Goal: the share of N replaced by P at which the volume per atom of AlB2N3 (I-4m2) reaches 14.1 Å³, within 0.3 Å³. Calculations with PBEsol in GPAW answer this. Only the settings 0, 16.7, 50, 83.3 and 100 % are available for runs.

The first result, at 83.3 %, is 12.9 Å³.

Too low. One point gives no direction, so the second run is at 16.7 %, giving 8.3 Å³.

Wrong direction. We switch to the other side, 100 %, and get 14.2 Å³.

The target, 14.1 Å³, is met within tolerance. Search complete.